# Finding a crystal with a set effective electron mass among crystals of two elements

To find an effective electron mass of 0.466 mₑ, within 0.010 mₑ, among 10 crystals of two elements, we calculate the effective electron mass of single candidates in turn, with AM05 in VASP 6.6.1.

Below is the band gap of each candidate, taken from earlier calculations.

| candidate | band gap (eV) |
|---|---|
| SiC (zinc blende) | 1.23 |
| Si3Ge (P3m1) | 0.32 |
| Ge3N4 (P31c) | 2.02 |
| ZnTe (P6_422) | 0.44 |
| SnO2 (P6_222) | 1.99 |
| Mg2C3 (Pnnm) | 1.61 |
| GeO2 (P6_222) | 3.30 |
| Nb2O5 (C2/m) | 2.20 |
| BaS2 (C2/c) | 1.57 |
| Si3N4 (P31c) | 4.59 |

A useful guide comes from earlier results for crystals of two elements. Those with a larger band gap mostly have a larger effective electron mass, so we pick candidates with this in mind.

First we calculate Nb2O5 and find 0.604 mₑ. This is too high, so we turn to a crystal with a smaller band gap: SiC, whose band gap is 1.23 eV. It gives 0.287 mₑ. A straight line through the last two results puts the target at a band gap of about 1.78 eV. Among the crystals left, Mg2C3 comes nearest, with 1.61 eV, and it gives 0.460 mₑ. This is the crystal we were looking for, and the search ends here after three runs.